Among 17 films with (111) faces, the one sought has a work function of 3.76 eV, allowing 0.07 eV. Its work function is obtained candidate by candidate with PBEsol in the unnamed code. From earlier calculations, the mean nearest-neighbour distance of every candidate is already known:

```
candidate       crystal structure                     film  mean nearest-neighbour distance (Å)
NiSi2(111)                      –  12 Å, Si at the surface                                2.311
Rb2SbCl6(111)                   –  12 Å, Rb at the surface                                2.723
AcLaAg2(111)                    –   9 Å, Ag at the surface                                3.190
Ag(111)                       fcc                   21.1 Å                                2.862
Ni6CuPt(111)                    –   8 Å, Pt at the surface                                2.453
NaPb3(111)             Cu3Au type                   14.0 Å                                3.350
NbCd3(111)             Cu3Au type                   12.2 Å                                2.937
Cu3Au(111)             Cu3Au type                   12.9 Å                                2.590
VNi2Si3(111)                    –   12 Å, V at the surface                                2.299
Nb5Cd9Pb6(111)                  –  12 Å, Pb at the surface                                2.953
Ga2Au(111)           antifluorite                    7.0 Å                                2.608
Ti2Co3Rh3(111)                  –   8 Å, Rh at the surface                                2.476
ThPb3(111)                      –  11 Å, Pb at the surface                                3.277
Rb2OsBr6(111)               Fm-3m                   17.9 Å                                2.725
TiCo3(111)             Cu3Au type                    6.1 Å                                2.475
Ta2V7(111)                      –   8 Å, Ta at the surface                                2.489
CoSi2(111)               fluorite                    9.2 Å                                2.285
```

Earlier results for films with (111) faces show that those with a larger mean nearest-neighbour distance mostly have a smaller work function. This guides the choice among the candidates. The first candidate is NaPb3(111), with a work function of 3.66 eV. Since the result falls short of the target, ThPb3(111) follows, its mean nearest-neighbour distance being smaller at 3.277 Å. The result is 3.73 eV. The search ends here, since this crystal meets the target of 3.76 eV.